We want the change in volume per atom of ZnS (zinc blende) to be -9.430 %, within 0.300 %. The question is which pressure gives this. Calculations with rSCAN in GPAW answer it. A calculation is possible at 2.5, 5, 7.5 and 10 GPa, but at no other setting.

The first run is at 7.5 GPa. It gives -7.504 %. The value is above the target. We do not yet know the direction. A second run at 5 GPa gives -5.326 %. A straight line through the last two runs reaches the target at about 9.7 GPa. The nearest setting available is 10 GPa. It gives -9.450 %. This is within the tolerance, so the search ends.